We look for the thickness of a film with (0001) faces that gives Ti (hcp) a density of states near the Fermi level of 1.40 states/eV per atom, within 0.02 states/eV per atom, using PBE calculations in SIESTA 5.4.2. The available runs cover 7, 11.6, 16.2 and 20.9 Å and nothing in between.

A first run at 11.6 Å returns 1.50 states/eV per atom. That is too high, and a single run does not show which way to go, so a second run follows at 7 Å. It gives 2.15 states/eV per atom. That was the wrong direction, so the next run is at 16.2 Å, on the other side. It gives 1.41 states/eV per atom. This result falls inside the tolerance, and the search stops here.